We searched for the biaxial strain in the (0001) plane that brought the minimum direct gap of Al2AsP (P3m1) to 2.61 eV, within 0.04 eV, using G0W0@PBE calculations performed with VASP 6.6.1. Before the properties were calculated, each structure had been relaxed at the PBEsol level. The grid of settings comprised 0, +1.2, +2.4 and +3.6 % only.

At 0 %, the initial calculation yielded 2.78 eV. A value that was too high came from the first run, which used an extreme setting. The remaining settings all lay on one side, so +1.2 % was taken next, with a result of 2.59 eV. The result met the target of 2.61 eV within the tolerance, so no further runs were made.